A search over the share of Ge replaced by Sn for a target lattice parameter b of Si5Ge3 (Amm2)

For Si5Ge3 (Amm2), the lattice parameter b depends on the share of Ge replaced by Sn. The aim is a lattice parameter b of 7.8794 Å, within 0.0200 Å. We calculate it with LDA in CP2K. The choice of setting is limited. A run can be made at 0, 33.3, 66.7 and 100 % only.

The first setting is 66.7 %. It gives 8.0330 Å. The result lies too high. A single run cannot tell us the direction. A second run at 100 % gives 8.1877 Å. A straight line through the last two runs reaches the target at about 34 %. The nearest available setting is 33.3 %. It gives 7.8810 Å. The target of 7.8794 Å is thus met. The search required three runs.